**Finding the share of In replaced by Ga at which InTlSe2 (I4/mcm) reaches a target mean nearest-neighbour distance**

The question addressed is which share of In replaced by Ga gives InTlSe2 (I4/mcm) a mean nearest-neighbour distance of 2.666 Å to within 0.010 Å. The answer comes from a series of r2SCAN calculations in VASP. No runs can be made between the listed settings, which are 0, 25, 50, 75 and 100 %.

The first run, at 25 %, gives 2.761 Å. The value lies above the target. Since one run alone does not reveal the direction, a second run is made at 50 %, which gives 2.692 Å. Continuing in the same direction, which proved correct but insufficient, the run at 75 % yields 2.665 Å. This meets the target within the allowed tolerance, and the search ends with three runs in total. If the results are interpolated, exactly 2.666 Å corresponds to a setting of about 74.1 %.